Locating a target minimum direct gap among crystals that contain magnesium

To find a crystal among 11 crystals that contain magnesium whose minimum direct gap is 3.49 eV, within 0.04 eV, we run LDA calculations in Quantum ESPRESSO 7.5 for one candidate at a time. Earlier calculations give the volume per atom for every candidate, as listed in the following table.

\begin{tabular}{lr}
\hline
candidate & volume per atom (Å³) \\
\hline
Mg2TiO4 (P4\_122) & 10.39 \\
Ca2MgSO6 (Fm-3m) & 9.44 \\
MgZrAl2O6 (P4/mmm) & 9.28 \\
MgGeN2 (Pna2\_1) & 11.49 \\
MgGa2O4 (spinel) & 10.14 \\
MgBe2N2 (P-3m1) & 7.34 \\
MgS (wurtzite) & 21.84 \\
MgZnHgTe3 (P3m1) & 30.89 \\
MgTe (wurtzite) & 32.30 \\
Mg2TiGeO6 (R3) & 9.72 \\
MgTi2O5 (Cmcm) & 11.00 \\
\hline
\end{tabular}

Earlier results help here. Among crystals that contain magnesium, those whose volume per atom is larger mostly have a minimum direct gap that is smaller, and this guides the choice.

1. The first candidate is MgTi2O5, and its minimum direct gap comes out as 2.85 eV.
2. Since the result is too low, we move to MgBe2N2, whose volume per atom of 7.34 Å³ is smaller. Its result is 5.50 eV.
3. Joining the two most recent results by a straight line, the target should lie at a volume per atom of roughly 10.12 Å³. We therefore try MgGa2O4 (10.14 Å³) and obtain 3.52 eV.

That settles the search: this crystal is the one that was looked for.